Question: which of 9 films with (110) faces has an ionisation energy of 4.54 eV, within 0.20 eV? Method: PBE in GPAW 26.7.0, one candidate per run.

Earlier calculations provide these values of the band gap:

\begin{tabular}{lrrr}
\hline
candidate & crystal structure & film & band gap (eV) \\
\hline
SrS(110) & rock salt & 16.9 Å & 2.151 \\
SiSe2(110) & I-42d & 6.0 Å & 1.824 \\
SiGe(110) & zinc blende & 21.8 Å, H-capped & 0.799 \\
BaSrO2(110) & P4/mmm & 5.4 Å & 1.639 \\
SnSiO4(110) & C222\_1 & 15.8 Å & 2.527 \\
KNaGeF6(110) & F-43m & 8.8 Å & 5.294 \\
CsTlICl(110) & P4mm & 10.6 Å & 2.887 \\
MgO(110) & rock salt & 15.0 Å & 2.128 \\
ZnCl2(110) & I-42d & 6.2 Å & 3.868 \\
\hline
\end{tabular}

For films with (110) faces, the band gap and the ionisation energy mostly rise together. Earlier results show this. The choice of the next candidate follows it. SnSiO4(110) is calculated first. It gives 8.24 eV. Above the target. The search turns to SiGe(110), whose band gap is 0.799 eV, a smaller value. Its result is 4.45 eV. The crystal meets the target. No further candidates are needed.